## Mean nearest-neighbour distance across crystals of space group Imm2 that contain phosphorus: a search for a target value

Which of 11 crystals of space group Imm2 that contain phosphorus has a mean nearest-neighbour distance of 1.9980 Å, within 0.0200 Å? We calculate the mean nearest-neighbour distance candidate by candidate with GFN1-xTB in tblite 0.8.0.

Each candidate comes with a known mean atomic mass, as listed here:

```
candidate	mean atomic mass (u)
B3P2N	18
Al3In2As3P2	60
Al4GaAs2P3	42
Al3Ga2As4P	55
In7AsP6	76
Al6GaAs6P	51
AlB4AsP4	27
Al3GaInP5	42
Al2In3P5	55
B5SbP4	30
Ga2InAsP2	65
```

For crystals of space group Imm2 that contain phosphorus, earlier results link a higher mean atomic mass with a larger mean nearest-neighbour distance in most cases. The next choice relies on this.

The first candidate is Al3Ga2As4P, and its mean nearest-neighbour distance comes out as 2.4211 Å. The result lies above the target. We move to a lower mean atomic mass and choose B5SbP4 (30 u), which yields 1.9935 Å. The value meets the target of 1.9980 Å within the tolerance, so this crystal is the one we want.